I wanted to find the biaxial strain in the (0001) plane at which WMoSe2S2 (P-6m2) has a minimum direct gap of 1.22 eV, give or take 0.01 eV, and used r2SCAN+D3(BJ)-ATM in the unnamed plane-wave code to get there. I can only run the calculations at -1, -0.5, 0, +0.5 and +1 %, so the answer has to come from one of those settings.

At +0.5 % the first calculation gives 1.08 eV. That falls short of the target. With only one run the direction is unknown, so I checked 0 %, which gives 1.15 eV. A straight line through the last two runs reaches the target at about -0.50 %. The nearest setting I can use is -0.5 %, which gives 1.22 eV. That meets the target within the tolerance, after three runs.